Which of 12 crystals that contain nickel reaches a longitudinal speed of sound of 6.57 km/s, within 0.10 km/s? We answer this with r2SCAN in VASP, calculating one candidate at a time. We already know the mean atomic mass of every candidate, as the following table shows.

```
candidate              mean atomic mass (u)
NiO (R-3m)                               37
NiSi (P4/mmm)                            43
NiF2 (P4_2/mnm)                          32
YNiBi (half-Heusler)                    119
NiIr (P4/mmm)                           125
NiPt (P4/mmm)                           127
TiNi3 (Cu3Au type)                       56
NiSi2 (fluorite)                         38
Ni4W (I4/m)                              84
AlNi3 (Cu3Au type)                       51
GdNiBi (half-Heusler)                   142
ZrNiSn (half-Heusler)                    90
```

Among crystals that contain nickel, a higher mean atomic mass mostly goes with a lower longitudinal speed of sound, according to earlier results. The search uses this to pick candidates.

For NiO, the first candidate, the calculation yields 7.17 km/s.

Since the value is too high, we move to a higher mean atomic mass and calculate AlNi3 (51 u), which yields 6.59 km/s.

This crystal reaches the target of 6.57 km/s within the tolerance, and the search stops.